Runs with PBE in VASP 6.6.1 are used to find the pressure at which Ta3Cr3W2N4 (P4mm) has a lattice parameter a of 3.009 Å, to within 0.001 Å. Calculations are available only at the following settings: 0, 2, 4 and 6 GPa.

The first setting tried is 0 GPa, and the value there is 3.026 Å.

Because pressure usually shortens the lattice parameters, a value that is too high points the search towards 2 GPa, where the result is 3.020 Å.

A linear estimate based on the last two runs gives about 5.7 GPa. Taking the nearest available setting, 6 GPa, the result is 3.009 Å.

As this falls within the tolerance, the search is complete.